# The formation energy of crystals that contain scandium: a search for a given value

Among 10 crystals that contain scandium, a crystal with a formation energy of -1.28 eV/atom within 0.09 eV/atom is sought. The candidates are calculated one after another with AM05 in SIESTA 5.4.2. The volume per atom of each candidate, known from earlier calculations, is listed in the following table.

| candidate | structure | volume per atom (Å³) |
|---|---|---|
| LuScP2O8 | I-4m2 | 10.991 |
| Sc2GaInO6 | P-3m1 | 12.295 |
| NaSc2HgTe4 | P4/mmm | 26.954 |
| Sc2Si2O7 | C2/m | 11.487 |
| Sc2RuBiO6 | R3 | 12.462 |
| ScTiBi2O6 | Amm2 | 13.428 |
| ScCu | Cmcm | 16.891 |
| Sc3InN | Pm-3m | 17.415 |
| YSc2N3 | I4/mmm | 12.357 |
| CuScO2 | P4/mmm | 10.344 |

Earlier results for crystals that contain scandium show that those with a larger volume per atom mostly have a higher formation energy. This trend was used to guide the choice of candidates.

1. A value of -0.83 eV/atom is found for the first candidate, NaSc2HgTe4.
2. The value is too high, and Sc3InN, having a smaller volume per atom of 17.415 Å³, is therefore examined. It gives -1.28 eV/atom.

This crystal meets the target within the tolerance and is thus the one being looked for.